The aim was to find the share of Cd replaced by Zn that brings the lattice parameter b of CdSe (wurtzite) to 7.3173 Å, within 0.0300 Å. I calculated it with PBEsol in VASP. Calculations are possible at 0, 25, 50, 75 and 100 % only, and at no other setting.

At 100 %, the first run gives 6.8907 Å.

At the extreme setting used first, the result was too low. I therefore turned to the remaining side and ran 50 %, which gives 7.1998 Å.

A straight line through the last two runs reaches the target at about 31 %. The nearest setting available is 25 %, which gives 7.3188 Å.

With this result the search is finished, after three runs in total.